# Selection by minimum direct gap among crystals that contain cadmium

Among 9 crystals that contain cadmium, a crystal with a minimum direct gap of 1.776 eV is sought, within a tolerance of 0.070 eV. Each candidate is calculated in turn, with PBEsol in Quantum ESPRESSO 7.5.

The following table gives the known mean atomic mass of each candidate.

| candidate | structure | mean atomic mass (u) |
|---|---|---|
| Be3CdO4 | Pm | 25 |
| ZnCd2S3 | I-4m2 | 64 |
| Cd4Se3S | Pm | 90 |
| ZnCd2HgS4 | P-4m2 | 77 |
| Be4CdSe5 | I-4m2 | 54 |
| ZnCd5Se6 | R3 | 92 |
| MgZn2CdS4 | Pm | 49 |
| ZnCd2Te2Se | I-4m2 | 104 |
| Rb2CdPbF6 | P4/mmm | 60 |

Among crystals that contain cadmium, a higher mean atomic mass has in earlier results mostly gone with a smaller minimum direct gap, and the selection is made accordingly. Starting with ZnCd2S3, the result was 1.195 eV. The value lies below the target. The next calculation was for MgZn2CdS4, which has a lower mean atomic mass (49 u), and the result was 1.769 eV. This identifies the crystal in question, and no further candidates were examined.